For Li4BrCl3 (R-3m), we seek the pressure at which the minimum direct gap comes to 5.311 eV within 0.030 eV, using PBE calculations in SIESTA 5.4.2. Calculations are available only at 0, 2, 4 and 8 GPa, so the answer must be chosen from these settings.

The first run, at 0 GPa, gives 5.029 eV. A value below the target at the extreme first setting leaves only the settings on one side. Of these, 4 GPa comes next and yields 5.556 eV.

From a linear estimate based on the last two runs, the target should lie near 2.1 GPa. The run at 2 GPa, the nearest available setting, gives 5.331 eV. This meets the target of 5.311 eV within the tolerance, and no further runs are needed.